We look for the pressure at which Ge4SnTe5 (I4/mmm) has a volume per atom of 26.275 Å³, within 0.100 Å³. All runs use PBEsol in CP2K. Calculations can be run at 0, 2, 4 and 6 GPa and at no other settings.

At 0 GPa, the first run gives 28.114 Å³. The value so far is too high. Since pressure lowers the volume per atom, the next run used 2 GPa, which gave 27.102 Å³. A straight line through the last two runs reaches the target at about 3.6 GPa. The nearest available setting, 4 GPa, gives 26.250 Å³. That lies within tolerance of the target of 26.275 Å³. The search ends after three runs.